The question is at which share of Co replaced by Ni the mean nearest-neighbour distance of AlCo (CsCl type) reaches 2.472 Å, within 0.002 Å. I answered it with PBEsol calculations in the unnamed code. You can't pick an arbitrary value here. Runs are possible only at 0, 25, 50, 75 and 100 %.

At 50 % the result is 2.465 Å.

Too low, but a single run doesn't show the trend. A second run at 75 % gives 2.472 Å. So 75 % does it, with 2.472 Å. That took two runs in total.